Films that contain gallium with a given band gap

The search seeks, among 9 films that contain gallium, one with a band gap of 2.3 eV to within 0.1 eV, calculating each candidate in turn with r2SCAN in GPAW.

From earlier calculations, the candidates have the following mean nearest-neighbour distances.

```
candidate        crystal structure    film  mean nearest-neighbour distance (Å)
AlGa2As3(11-20)               P3m1  10.0 Å                               2.4412
AlGaS3(010)                     Cc   9.6 Å                               2.2340
Ga2Cu(001)                  P4/mmm   5.8 Å                               2.6204
Ga3AlAs4(11-20)               P3m1  10.0 Å                               2.4348
LiGaSe2(110)                 I-42d   4.2 Å                               2.4714
LuGa3(111)              Cu3Au type   4.8 Å                               2.6717
Ga2GeS(110)                  I-42d   7.9 Å                               2.4001
Ga2InSbAs2(100)               Imm2   8.4 Å                               2.5108
Ga2SeS(110)                 Pmn2_1  10.4 Å                               2.3371
```

The choice is guided by earlier results for films that contain gallium, in which the band gap is mostly smaller where the mean nearest-neighbour distance is larger.

1. The first candidate, Ga2InSbAs2(100), gives a band gap of 1.2 eV.
2. To raise the result, Ga2SeS(110), with a smaller mean nearest-neighbour distance of 2.3371 Å, is calculated next: 1.8 eV.
3. Too low, so the search turns to a smaller mean nearest-neighbour distance, choosing AlGaS3(010) (2.2340 Å), which gives 2.4 eV.

It is thus the crystal sought, found after three runs.